The aim is to find the strain along [010] under uniaxial stress at which the minimum direct gap of Mg5Zn2O7 (C2/m) reaches 3.48 eV, to within 0.01 eV. This is answered with PBEsol calculations in SIESTA 5.4.2. Note on method: the structures were relaxed with r2SCAN ahead of, and independently of, the calculations reported here. It should be borne in mind that the workflow permits runs at 0, +1.5, +3 and +4.5 % alone.

At 0 %, the starting point, the result is 3.65 eV. The first run was made at one end of the range of settings, and its value came out too high. Only settings on one side of it therefore remain, so +1.5 % was run next, giving 3.58 eV. Fitting a straight line to the last two results puts the target at roughly +3.6 %. The closest setting that can be used is +3 %, and it gives 3.51 eV. Continuing in the same direction, since the last step did not go far enough, a run at +4.5 % gives 3.44 eV. None of the available settings gives a result within tolerance. The nearest is +3 %, at 3.51 eV. The target, 3.48 eV, lies between the results for the neighbouring settings +3 % and +4.5 %, and a straight line between these reaches it at about +3.6 %.